Using VASP 6.6.1 and r2SCAN, the Young's modulus of 14 crystals that contain oxygen is calculated one candidate at a time until a value of 45 GPa within 9 GPa is found.

For each candidate, the formation energy has been obtained in earlier calculations. The values are as follows.

| candidate | structure | formation energy (eV/atom) |
|---|---|---|
| MgAl2O4 | spinel | −3.320 |
| ScGaCu2O4 | P-3m1 | −2.045 |
| Al2CuAgO4 | P-6m2 | −2.285 |
| BaSrNb2O6 | Fm-3m | −3.156 |
| KLaZr2O6 | P4/mmm | −3.537 |
| ScGaO3 | R3c | −2.947 |
| BeTeO4 | I-4 | −1.534 |
| NbPbAsO6 | P312 | −1.931 |
| ThSiO4 | I4_1/amd | −3.677 |
| Hf2SiGeO8 | I-4m2 | −3.198 |
| TiPbBi2O6 | R3 | −1.870 |
| BaCaHf2O6 | Pmm2 | −3.684 |
| Ba2TiMoO6 | Fm-3m | −3.054 |
| Ba3SnO | Pm-3m | −1.643 |

Among crystals that contain oxygen, a higher formation energy has mostly gone with a lower Young's modulus in earlier results. The choice of candidate is guided by this. The search starts with Hf2SiGeO8, which gives 278 GPa. A higher formation energy is sought because the last value is too high. The candidate BeTeO4 (−1.534 eV/atom) is taken and gives 43 GPa. This result is close enough to 45 GPa, and the crystal is taken as the one sought. In total, two runs were made.